## Target phonon-limited resistivity at 300 K among crystals that contain niobium

Using PBEsol in the unnamed code, we look through 12 crystals that contain niobium one by one for a phonon-limited resistivity at 300 K of 25.83 μΩ cm, within 1.00 μΩ cm. Earlier calculations give the following Drude plasma energies for the candidates.

| candidate | Drude plasma energy (eV) |
|---|---|
| Ta2NbMo3 (P4/mmm) | 7.928 |
| HfTaNbC3 (Imm2) | 6.296 |
| TiNbSiGe (Cmm2) | 4.693 |
| HfNbSi (P3m1) | 4.430 |
| NbC (rock salt) | 7.574 |
| NbVC2 (R-3m) | 5.425 |
| TaNb2 (I4/mmm) | 8.328 |
| TaNbN (P4/nmm) | 5.371 |
| Ta2Nb3 (R-3m) | 7.346 |
| TaNb (P4/mmm) | 7.938 |
| NbW2 (I4/mmm) | 7.144 |
| NbMo2 (P-3m1) | 8.169 |

Earlier results for crystals that contain niobium show that those with a higher Drude plasma energy mostly have a lower phonon-limited resistivity at 300 K, which guides the choice.

The search begins with HfNbSi, giving 28.71 μΩ cm. The result is too high. Choosing a higher Drude plasma energy, we take TaNbN, whose Drude plasma energy is 5.371 eV, and get 25.67 μΩ cm. This is the crystal we were looking for, so the search ends here.